Searching among films with (100) faces that contain nitrogen for a target surface energy

The question here is which of 8 films with (100) faces that contain nitrogen has a surface energy of 3.22 J/m², within 0.05 J/m². The surface energy is calculated for one candidate at a time with LDA in CP2K.

From earlier calculations, the mean nearest-neighbour distance is available for every candidate. These values appear in the table that follows.

\begin{tabular}{lrrr}
\hline
candidate & crystal structure & film & mean nearest-neighbour distance (Å) \\
\hline
AlGaInN3(100) & P2\_1 & 9.8 Å & 1.892 \\
Ti5VN6(100) & C2/m & 12.6 Å & 2.021 \\
B3AsN2(100) & Imm2 & 5.7 Å & 1.518 \\
Ca2ZnN2(100) & I4/mmm & 7.1 Å & 1.969 \\
Ti4CN(100) & I-4m2 & 6.2 Å & 2.017 \\
ZrTiN(100) & Pmn2\_1 & 6.4 Å & 2.014 \\
Sc2AlN3(100) & C2/m & 9.2 Å & 2.028 \\
GaIn2N3(100) & Cmc2\_1 & 15.6 Å & 1.998 \\
\hline
\end{tabular}

For films with (100) faces that contain nitrogen, earlier results indicate that a larger mean nearest-neighbour distance usually comes with a higher surface energy. The search uses this as a guide.

A first calculation for Ti4CN(100) yields 2.26 J/m². To bring the value up, the next candidate is Sc2AlN3(100), whose mean nearest-neighbour distance is larger at 2.028 Å. The result is 3.25 J/m². The tolerance is satisfied, which identifies this crystal as the one the search was looking for.